For Na2O (antifluorite), we look for the strain along [111] under uniaxial stress at which the transverse strain equals 0.31 % within a tolerance of 0.06 %. The answer is found by running PET-OMat-S+D3(BJ) calculations in UPET at several settings. The settings available for runs are -2.4, -1.2, +1.2 and +2.4 %, and each run uses exactly one of them.

The initial run is made at -2.4 % and gives 0.67 %.
The value so far was too high, and since a crystal that is stretched in one direction usually shrinks across it, the search moved to +1.2 %, which gave -0.31 %.
A linear estimate from the last two runs places the target near -1.1 %, so the next run is made at the nearest available setting, -1.2 %. It yields 0.32 %.
This meets the target of 0.31 % within the tolerance, and the search stopped after three runs in total.

All of the runs discussed so far are collected in the following table, in the order in which they were made.

| strain (%) | transverse strain (%) |
|---|---|
| -2.4 | 0.67 |
| 1.2 | -0.31 |
| -1.2 | 0.32 |